This section follows a search for the strain along [11-20] under uniaxial stress that brings the volume per atom of AlInTe2 (R-3m) to 29.33 Å³, with a tolerance of 0.02 Å³, based on PBE runs in VASP 6.6.1. Runs are available at -2.4, -1.2, 0, +1.2 and +2.4 % and at no other settings, which means the setting in question can only be one of these.

The initial run is made at -2.4 % and gives 29.02 Å³. It is known that stretching a crystal usually gives it more volume. With the current value too low, this pointed the search toward -1.2 %, and the run there gave 29.14 Å³. Drawing a straight line through the two most recent points puts the target at roughly +0.7 %, and the run at +1.2 %, the nearest available setting, yields 29.33 Å³. The result is within the tolerance of the target, which concludes the search.